The goal is the biaxial strain in the (100) plane that brings the volume per atom of MgPb7S8 (P2/m) to 23.7 Å³, with a tolerance of 0.1 Å³. The runs use PBEsol in GPAW. For this question, the workflow performs runs at -3, -2, -1 and 0 % and at no intermediate setting.

Starting at 0 %, the calculation gives 24.6 Å³. Because stretching a crystal usually gives it more volume, a result that is too high points to −2 % as the next setting. That run gives 24.0 Å³. The last two runs, joined by a straight line, point to roughly −3.0 %. At −3 %, the nearest available setting, the result is 23.7 Å³. That is within the tolerance, which ends the search after three runs.